Problem: at which biaxial strain in the (010) plane does the mean nearest-neighbour distance of NbW2MoS8 (Pmm2) reach 2.418 Å, within 0.001 Å? Calculations with r2SCAN+D3(BJ) in VASP answer this. Runs can be done only at 0, +1, +2 and +3 %.

A first calculation at 0 % yields 2.412 Å.

Here the value is too low. It is known that stretching a crystal usually moves its atoms apart, so +1 % is chosen next. The run gives 2.418 Å.

The search therefore ends here, after two runs, with a result close enough to 2.418 Å.